Search among crystals that contain gallium for a target minimum direct gap

This section searches 10 crystals that contain gallium for a minimum direct gap of 2.2 eV, within 0.1 eV. Each candidate is calculated in turn with LDA in CP2K 2026.2. The structures used here come from an earlier relaxation with r2SCAN.

Each candidate appears below with its known mean atomic mass.

```
candidate	structure	mean atomic mass (u)
Ga7Te10	R32	103.8
AlGa3SbAs3	Cm	72.8
ScGa3O6	Cm	35.0
Ga7As5P2	R3m	66.0
AlGa3P2N2	Cm	40.8
ScGaIn2N4	C2/m	50.0
GaInCu2O4	C2/m	47.0
ScGa3N4	Pm	38.8
ScGaO3	Cm	32.5
Ga2O3	C2/m	37.5
```

Among crystals that contain gallium, a higher mean atomic mass mostly goes with a smaller minimum direct gap. The search uses this to pick candidates.

The first run is for ScGa3O6. It gives 2.7 eV. The result is too high. So the search turns to a higher mean atomic mass. The choice is GaInCu2O4, at 47.0 u. Its result is 0.6 eV. A linear estimate gives about 37.9 u for the mean atomic mass. Among the remaining crystals, Ga2O3 at 37.5 u is nearest. It gives 2.2 eV. This is within the tolerance. This crystal is the one sought.